Control of the volume per atom of Mg5PbSe3S3 (Cm) by the pressure

To find where the volume per atom of Mg5PbSe3S3 (Cm) equals 24.47 Å³ within 0.20 Å³, we vary the pressure and calculate each setting with PBEsol in VASP 6.6.1. We compute this quantity only at 0, 2, 4 and 8 GPa.

The search begins at 8 GPa, which yields 21.31 Å³. Because pressure lowers the volume per atom and the present value is too low, we choose 4 GPa as the next setting. It gives 23.94 Å³. This moves toward the target without reaching it. A further step to 2 GPa gives 24.84 Å³. The neighbouring settings 2 GPa and 4 GPa bracket the target of 24.47 Å³, yet both results lie outside the tolerance. Setting 2 GPa comes closest at 24.84 Å³. Linear interpolation between the two places the target near 2.8 GPa.